### Adjusting uniaxial strain along z to reach a target minimum direct gap for KMgF3 (cubic perovskite)

Search over uniaxial strain along z for KMgF3 (cubic perovskite): the minimum direct gap should come to 7.57 eV within 0.01 eV. Calculations: PBEsol, the unnamed code. Runs are limited to -2.4, -1.8, -1.2, -0.6 and 0 %.

At -2.4 % the calculation gives 7.62 eV.

First run at an extreme setting: the value is too high. All remaining settings lie on one side of it. Next is -1.8 %, with a result of 7.57 eV.

That is near enough to 7.57 eV, so the search ends after two runs.